Target density for YRe2SiC (Cmcm): scan of biaxial strain in the (001) plane

Sought: the biaxial strain in the (001) plane at which YRe2SiC (Cmcm) has a density of 10.732 g/cm³, within 0.020 g/cm³. Calculations with SevenNet-0 in SevenNet 0.13.0. Of all settings, only -2, -1, 0, +1 and +2 % can be used for runs.

At 0 %: 10.570 g/cm³. −1 % comes next, because the value is too low and stretching a crystal usually lowers its density. It yields 10.651 g/cm³.

A straight line through the last two runs reaches the target at about −2.0 %. The nearest available setting, −2 %, gives 10.731 g/cm³. The search is complete after three runs, as this result lies within tolerance.